## Setting the volume per atom of Zr3HfO8 (I-42m) by varying the share of Zr replaced by Ti

We seek the share of Zr replaced by Ti at which Zr3HfO8 (I-42m) has a volume per atom of 11.377 Å³. A deviation of 0.050 Å³ is accepted. The volume per atom is calculated with MACE-MPA-0, using MACE. The choice of setting is limited. A run can be made at 0, 33.3, 66.7 and 100 % only.

We begin at 100 %. The result is 10.605 Å³. The value from the first run is too low. That run used the outermost setting, so nothing lies further in that direction. We therefore turn to 33.3 %, and obtain 11.392 Å³. The result is close enough to 11.377 Å³. The search is complete after two runs.